Find the biaxial strain in the (001) plane for which the density of Ba2Cd2BiAsF2 (P4mm) is 6.877 g/cm³, to within 0.004 g/cm³. The density comes from PET-MAD-S 1.6+D3(BJ) calculations in UPET. The available settings are -1, -0.5, 0, +0.5 and +1 %. There are no runs at any other setting.

First run, at +0.5 %: 6.894 g/cm³. The value so far is too high. Since stretching a crystal usually lowers its density, the next setting to try is +1 %, on the side that this points to. It gives 6.877 g/cm³. This lies within the tolerance of the target, and the search is done.